Candidates: 8 silicon interstitials. The defect formation energy of each is calculated in turn with PET-MAD-S 1.6 in UPET 0.3.1 until one reaches 2.5 eV within 0.1 eV.

Known maximum shifts of a host atom of the candidates, from earlier calculations, are as follows.

| candidate | crystal structure | defect | max. shift of a host atom (Å) |
|---|---|---|---|
| Si2Sn | P3m1 | Si interstitial, cell of 25 atoms | 1.91 |
| Si3Ge5 | Pmm2 | Si interstitial, cell of 33 atoms | 0.08 |
| ScNbSi2 | Pmc2_1 | Si interstitial, cell of 33 atoms | 0.35 |
| SrSi2 | P4_332 | Si interstitial, cell of 25 atoms | 1.21 |
| SiGe2Sn | P-4m2 | Si interstitial, cell of 33 atoms | 0.13 |
| SiGeO4 | C222_1 | Si interstitial, cell of 25 atoms | 0.87 |
| LaRuSi | P4/nmm | Si interstitial, cell of 25 atoms | 0.55 |
| CaSi2 | R-3m | Si interstitial, cell of 25 atoms | 1.31 |

Guide for silicon interstitials: a larger maximum shift of a host atom mostly means a lower defect formation energy, according to earlier results.

Starting with the Si interstitial in SiGeO4, the calculated defect formation energy is 3.2 eV. The result is above the target, so the next candidate has a larger maximum shift of a host atom: the Si interstitial in CaSi2, at 1.31 Å. It gives 2.4 eV. This is the crystal sought, and the search ends.